The target is a volume per atom of 13.570 Å³ for BaSrZr2O6 (R3m). A deviation of up to 0.080 Å³ is acceptable. We change the pressure and calculate with MACE-MPA-0 in MACE 0.3.16. Only the following settings can be chosen for a run: 0, 5, 10, 15 and 20 GPa.

Our starting point is 0 GPa. There the calculation gives 15.137 Å³. The current value is too high. Here the physics helps, since pressure lowers the volume per atom. The next setting is therefore 5 GPa. It gives 14.665 Å³. A linear estimate from the last two runs points to about 16.6 GPa. We cannot use that exact value. The closest setting is 15 GPa, and it gives 13.913 Å³. From the last two runs, a linear estimate gives about 19.6 GPa. The nearest available setting is 20 GPa. It yields 13.604 Å³. This is within the tolerance. So the search stops here.